**The uniaxial stress of CuAg (P4/mmm) as a function of strain along [100] under uniaxial stress**

To pin down the strain along [100] under uniaxial stress at which CuAg (P4/mmm) had a uniaxial stress of -4.654 GPa, within 0.400 GPa, a series of EAM runs was made in LAMMPS. Only a fixed set of settings was available for the simulations: -2, -1, +1 and +2 %.

A first calculation at +2 % yielded 3.083 GPa. The value so far was too high. Since more stretching needs more tensile stress, the next run used -1 %, which gave -2.122 GPa.

A linear estimate from the last two runs put the target near -2.5 %, so the run was made at -2 %, the closest setting available. It gave -4.574 GPa. This matched -4.654 GPa closely enough, and the search was complete.